This memo reports a search for the pressure at which Ta (bcc) has a density of 17.338 g/cm³, to within 0.050 g/cm³. All runs use SevenNet-0 in SevenNet. Only the following settings can be checked: 0, 4, 8 and 12 GPa.

Starting at 0 GPa yields 16.417 g/cm³. Current result: too low. It is known that pressure raises the density. That points to 8 GPa, which gives 17.043 g/cm³. The next setting comes from a straight line through the last two runs, which hits the target at roughly 11.8 GPa. Nearest available is 12 GPa, with 17.331 g/cm³. This lies within tolerance of the target of 17.338 g/cm³, and the search ends after three runs.